Among 11 crystals of two elements, we look for a mean nearest-neighbour distance of 2.70 Å, within 0.04 Å. Calculations with revPBE+D3(BJ) in SIESTA test the candidates one after another. We already have the mean atomic mass for all candidates:

| candidate | structure | mean atomic mass (u) |
|---|---|---|
| SrF2 | Pnma | 41.87 |
| InSe | C2/m | 96.90 |
| InP | zinc blende | 72.90 |
| CdS | zinc blende | 72.23 |
| InSb | zinc blende | 118.29 |
| CdS | wurtzite | 72.23 |
| AlN | wurtzite | 20.49 |
| CdSe | wurtzite | 95.69 |
| Si3N4 | I-43d | 20.04 |
| MgSe | rock salt | 51.64 |
| Mg3Bi2 | P-3m1 | 98.17 |

For crystals of two elements, earlier results help. When the mean atomic mass is higher, the mean nearest-neighbour distance is mostly larger as well. The choice follows this trend.

The first candidate is SrF2. Its mean nearest-neighbour distance comes out at 2.49 Å.

Too low. We move to a higher mean atomic mass and pick CdS (zinc blende) (72.23 u). The result is 2.54 Å.

That is too low. So a crystal with a higher mean atomic mass comes next: CdSe, whose mean atomic mass is 95.69 u. It gives 2.65 Å.

The linear estimate is a mean atomic mass of about 106.35 u. Nearest among the rest is Mg3Bi2, with 98.17 u. Its result is 2.95 Å.

Above target, so the search turns to a lower mean atomic mass. InSe has 96.90 u and gives 2.71 Å.

This is within the tolerance. It is the crystal we were looking for.